Using SIESTA with PBEsol, we determined which strain along [110] under uniaxial stress brings the density of Ta2Cd2O7 (Fd-3m) to 8.255 g/cm³, allowing a deviation of 0.007 g/cm³. Runs are available at 0, +1, +2 and +3 % and at no other settings.

A calculation at 0 % gives a value of 8.304 g/cm³. Given that stretching a crystal usually lowers its density, and that the value found so far is too high, the search continues at +1 %. The result there is 8.268 g/cm³. As the value moved towards the target without reaching it, we went on to +2 %, where the result is 8.231 g/cm³. Neither +1 % nor +2 %, which are neighbours among the available settings, gives a result within the tolerance, although the target of 8.255 g/cm³ lies between the two. The closer is +1 %, at 8.268 g/cm³. A straight-line estimate between the two results places the target at approximately +1.4 %.